Among 9 films that contain tantalum, one with a minimum direct gap of 3.08 eV, within 0.09 eV, is sought. Each candidate gets a separate PBE calculation in Quantum ESPRESSO. The table lists the mean nearest-neighbour distance for each candidate, taken from earlier calculations.

| candidate | crystal structure | film | mean nearest-neighbour distance (Å) |
|---|---|---|---|
| Ta2O5(110) | Cmmm | 7.4 Å | 1.8861 |
| Li2TaNbO6(010) | Amm2 | 13.3 Å | 1.8978 |
| YTaO4(100) | P2_1 | 5.2 Å | 1.9800 |
| Ba2ScTaS6(11-20) | R-3 | 14.1 Å | 2.5322 |
| TaNbO5(100) | Pmn2_1 | 5.8 Å | 1.8770 |
| Ba2TaBiO6(010) | C2/m | 9.1 Å | 2.1492 |
| TaSi2BiO8(100) | I-4m2 | 10.3 Å | 1.7360 |
| LiTaO3(11-20) | R3c | 5.2 Å | 1.8739 |
| TaIrSi2(100) | Pmn2_1 | 4.1 Å | 2.4775 |

Earlier results for films that contain tantalum show that a larger mean nearest-neighbour distance mostly goes with a smaller minimum direct gap. This guides the choice. For LiTaO3(11-20), the first candidate, the minimum direct gap comes out as 3.88 eV. Above the target. Next is YTaO4(100), whose mean nearest-neighbour distance is larger at 1.9800 Å, giving 3.11 eV. YTaO4(100) meets the target with 3.11 eV, after two runs.